# Screening of crystals that contain tin for a target Young's modulus

It was to be determined which of 10 crystals that contain tin has a Young's modulus of 63.7 GPa within 6.0 GPa. Candidates were calculated one after the other using the unnamed code at the PBEsol level. The table below gives the mean nearest-neighbour distance of each candidate, as obtained in earlier calculations.

```
candidate  structure  mean nearest-neighbour distance (Å)
Si3Ge4Sn       P-43m                                 2.44
Co2NiSn       P4/mmm                                 2.59
MoSn2         P6_222                                 2.88
SrMg2InSn       I4mm                                 3.00
Si5Sn3          Pmm2                                 2.47
InAuPdSn        P3m1                                 2.73
Ni3Sn2Bi2       C2/m                                 2.63
SiGeSn2O8        P-1                                 1.86
Mg2PtSn     P6_3/mmc                                 2.70
SiGeSn2O8      I-4m2                                 1.76
```

The selection is guided by earlier results for crystals that contain tin, in which a larger mean nearest-neighbour distance mostly went with a lower Young's modulus.

1. The search was started with SiGeSn2O8 (I-4m2). Its Young's modulus was found to be 212.3 GPa.
2. A result above the target was obtained, so Si5Sn3 was selected, having a larger mean nearest-neighbour distance of 2.47 Å. The calculation gave 92.9 GPa.
3. A linear estimate from the last two results placed the target at a mean nearest-neighbour distance of about 2.64 Å. The nearest candidate left was Ni3Sn2Bi2 (2.63 Å), which gave 105.0 GPa.
4. Against expectation, the value for Ni3Sn2Bi2 lies further from the target. Evidently the mean nearest-neighbour distance does not determine the outcome alone. The search was continued. Since the last result was too high, a candidate with a larger mean nearest-neighbour distance was taken. For MoSn2 (2.88 Å), 202.1 GPa was obtained.
5. The result for MoSn2 moved away from the target, contrary to the rule of thumb. The mean nearest-neighbour distance is therefore not the only factor, and the search was continued. A result above the target was obtained, so SrMg2InSn was selected, having a larger mean nearest-neighbour distance of 3.00 Å. The calculation gave 67.7 GPa.

This crystal meets the tolerance and is recorded as the result of the search, which required five runs.